Which of 9 crystals of four elements has a Young's modulus of 69 GPa, within 2 GPa? Candidates are calculated one at a time with WC using SIESTA 5.4.2. The table below lists the formation energy of each candidate. These values come from earlier calculations.

| candidate | structure | formation energy (eV/atom) |
|---|---|---|
| SrCaPCl | P4/mmm | -1.73 |
| MgHgSn2As4 | I-4 | -0.15 |
| Sr2TiPbO6 | Fm-3m | -2.61 |
| BaCa2PbSe | P4/mmm | -0.99 |
| SrBiSbO6 | P312 | -1.66 |
| SrCaPI | P4/mmm | -1.36 |
| NaLiCu2Se2 | P4mm | -0.63 |
| SrCaPBr | P4/mmm | -1.60 |
| MgZn2CdSe4 | P-42m | -0.75 |

For crystals of four elements, earlier data link formation energy and Young's modulus in opposite directions. A higher formation energy mostly comes with a lower Young's modulus. The search follows this link.

The search starts with NaLiCu2Se2. The result is 52 GPa. The value is too low. The next crystal, BaCa2PbSe, has a lower formation energy of -0.99 eV/atom. The result is 47 GPa. The result for BaCa2PbSe moved away from the target, against the rule of thumb. So the formation energy is not all that counts. The search goes on. Because the result is too low, SrCaPBr is calculated next, as its formation energy of -1.60 eV/atom is lower. It gives 70 GPa. This crystal is the one that was searched for.